## Finding a crystal with a chosen bulk modulus among crystals of space group Pm-3m that contain nitrogen

Consider 12 crystals of space group Pm-3m that contain nitrogen. Using SevenNet-l3i5 in SevenNet 0.13.0, we calculate the bulk modulus candidate by candidate until one reaches 242.0 GPa within 9.0 GPa. For each candidate, the volume per atom has been calculated before, and we gather these values in the table below.

```
candidate	volume per atom (Å³)
Ta4CN3	10.9
YTi3N	16.4
Mg4N	16.6
Ca3AuN	22.7
Ti3VN4	9.5
Ti3NbN4	10.0
Zr3HfN4	12.1
Ho3ScN4	13.9
Mn4N	10.5
Co4N	10.3
VMn3N	10.2
Ti4C3N	10.1
```

Earlier results for crystals of space group Pm-3m that contain nitrogen show that volume per atom and bulk modulus mostly move in opposite directions, so that a larger volume per atom tends to go with a smaller value of bulk modulus. We use this to guide the choice among the candidates.

We start with VMn3N, for which the calculation gives 152.8 GPa.

Since the result is too low, we choose Ti3VN4, whose volume per atom of 9.5 Å³ is smaller. The calculation gives 272.2 GPa.

We are above the target and therefore move to a larger volume per atom. For Ti4C3N, at 10.1 Å³, we find 248.0 GPa.

With this result the search ends, since the crystal matches the target of 242.0 GPa.